For AlGa2As3 (Imm2), the biaxial strain in the (001) plane is sought at which the in-plane stress comes to 1.2 GPa, with a tolerance of 0.1 GPa. Each run uses GFN1-xTB as implemented in tblite 0.8.0. The available runs are restricted to the settings -1.6, -0.8, +0.8 and +1.6 %.

The first run, at +0.8 %, gives 0.6 GPa. The last value was too low. Because more stretching needs more tensile stress, the search continued at +1.6 %, where the value is 1.2 GPa. The result agrees with the target of 1.2 GPa within the tolerance, so no further run is needed.